Finding a crystal with a chosen lattice parameter c among crystals of space group I-42m that contain arsenic

Which of these 8 crystals of space group I-42m that contain arsenic has a lattice parameter c of 11.3812 Å, within 0.0300 Å? The lattice parameter c is calculated for one candidate at a time with r2SCAN in GPAW 26.7.0. The mean atomic mass of each candidate is known in advance and listed here.

\begin{tabular}{lr}
\hline
candidate & mean atomic mass (u) \\
\hline
In4SbAs2P & 95.23 \\
Al4As3P & 45.46 \\
Ga2CdSnAs4 & 83.78 \\
In4As3P & 89.38 \\
Ga2CdPbAs4 & 94.84 \\
Ga3AlAs4 & 66.98 \\
Ga4Sb3As & 89.89 \\
Au3AsSe4 & 122.71 \\
\hline
\end{tabular}

Earlier results for crystals of space group I-42m that contain arsenic show that those with a higher mean atomic mass mostly have a larger lattice parameter c. We use this to choose the next candidate.

We start with Ga4Sb3As and get 12.0098 Å.

The last result sits above the target. Next comes Ga3AlAs4, with its lower mean atomic mass of 66.98 u, and it gives 11.3611 Å.

Found it after two runs. The search ends.